Lattice parameter b of TaNbO4 (Pmmm) against pressure, aiming for a target value

This search looks for the pressure giving TaNbO4 (Pmmm) a lattice parameter b of 6.946 Å, with a tolerance of 0.004 Å. Each run is an r2SCAN calculation in VASP 6.6.1. Only 0, 3, 6 and 9 GPa are on offer as run settings.

The first run, at 0 GPa, gives 7.002 Å. Because pressure usually shortens the lattice parameters, and the current value is too high, 6 GPa is the setting to try next. It gives 6.957 Å. The last step went the right way but not far enough, so the next run is at 9 GPa, further on. It gives 6.936 Å. No setting hits the target. 6 GPa and 9 GPa are neighbours and 6.946 Å lies between their results, but neither is within the tolerance. Closest is 9 GPa at 6.936 Å. A straight line between the two reaches 6.946 Å at about 7.6 GPa.